At which biaxial strain in the (001) plane does the band gap of GaCl2 (Pnna) come to 4.79 eV, within 0.02 eV? This was determined from HSE06@PBE calculations performed in GPAW. The structures were not relaxed in this step but had already been optimised with PBEsol. Runs are available at -1.5, 0, +1.5 and +3 % and at no other settings.

The search started at 0 %, where the value obtained was 4.58 eV.

The value is too low, and one point alone does not indicate the direction of the trend. A second run at +3 % gave 4.78 eV. With this value inside the tolerance, the search was concluded.